Finding the pressure that gives KScZr2O6 (Amm2) a chosen lattice parameter b

At which pressure does the lattice parameter b of KScZr2O6 (Amm2) reach 5.7291 Å, within 0.0070 Å? This section answers the question with MACE-MPA-0 calculations in MACE. You may choose only among 0, 4, 8 and 16 GPa, since no other settings can be run.

At 4 GPa, the first run gives a value of 5.7636 Å. At this point the value is too high. It is known that pressure usually shortens the lattice parameters, so the search moves to 16 GPa. The result there is 5.6623 Å. From the last two runs, a linear estimate gives about 8.1 GPa. The run at 8 GPa, the nearest setting available, yields 5.7251 Å. This is within the tolerance, so the search ends after three runs.